At which share of Ca replaced by Mg does the lattice parameter a of CaF2 (fluorite) reach 5.433 Å, within 0.030 Å? Calculations with PET-MAD-S 1.6 in UPET 0.3.1 should answer this. Only a fixed set of settings can be run here: 0, 25, 50, 75 and 100 %.

We start at 25 % and get 5.324 Å. That falls short of the target. A second run at 50 % should show the direction, and it gives 5.196 Å. Going by a straight line through the last two results, the target should be near 4 %. At 0 %, the nearest setting, we get 5.451 Å. Good enough. The search is finished.